### Band gap target across crystals of space group C2

Target: band gap of 4.71 eV, tolerance 0.20 eV, among 10 crystals of space group C2. Band gap is computed per candidate, using PBE in SIESTA.

Mean nearest-neighbour distance of the candidates, from earlier calculations:

\begin{tabular}{lr}
\hline
candidate & mean nearest-neighbour distance (Å) \\
\hline
Li4ZrHfO6 & 2.0914 \\
LaYTaNbO8 & 1.9819 \\
LaLuSi2O7 & 1.7699 \\
Al2GaIn2N5 & 1.9732 \\
SiGe3S8 & 2.2222 \\
Al2GaIn2As5 & 2.5343 \\
Al4N3F3 & 1.8919 \\
Al2GaIn2P5 & 2.4334 \\
Al2GaIn2Sb5 & 2.7405 \\
Si3GeO8 & 1.6561 \\
\hline
\end{tabular}

Earlier results for crystals of space group C2 show that a larger mean nearest-neighbour distance mostly comes with a smaller band gap. This guides the choice of candidate. Al2GaIn2Sb5 is run first and gives 0.21 eV. The result is below target, so LaLuSi2O7, with a smaller mean nearest-neighbour distance of 1.7699 Å, is next. It gives 4.63 eV. Target met. This crystal ends the search after two runs.